# Finding the biaxial strain in the (0001) plane at which PbSbAsO6 (P312) reaches a target minimum direct gap

Here the task is to find which biaxial strain in the (0001) plane gives PbSbAsO6 (P312) a minimum direct gap of 3.63 eV, within 0.04 eV, and HSE06 calculations in VASP do the work. All crystal structures had been relaxed with PBEsol before these calculations were run. Keep in mind, though, that runs are possible at -2.4, -1.2, 0, +1.2 and +2.4 % and nowhere in between.

The first run is at -1.2 %, and it comes out at 3.85 eV. Too high, but one run alone doesn't show the direction, so we try +1.2 % next and get 3.43 eV.

From the last two runs, a straight line suggests about +0.1 %. So 0 % is next, being the nearest we have, and it comes out at 3.65 eV. That is close enough, and with three runs made the search is finished.